## Which strain along [1-100] under uniaxial stress gives WMoO4 (P-6m2) the wanted density

At what strain along [1-100] under uniaxial stress does the density of WMoO4 (P-6m2) come to 8.263 g/cm³ within 0.005 g/cm³? I determined this with PBE+D3(BJ) calculations in GPAW. The available runs cover -1, -0.5, 0, +0.5 and +1 % and nothing in between.

Starting at 0 %, I obtain 8.307 g/cm³. At this point the value was too high, and it is known that stretching a crystal usually lowers its density. Following that, I tried +0.5 %, which gave 8.284 g/cm³.

Drawing a straight line through the last two results puts the target at about +0.96 %. At +1 %, the nearest setting I can use, the result is 8.262 g/cm³. That is within the tolerance, so I ended the search here after three runs.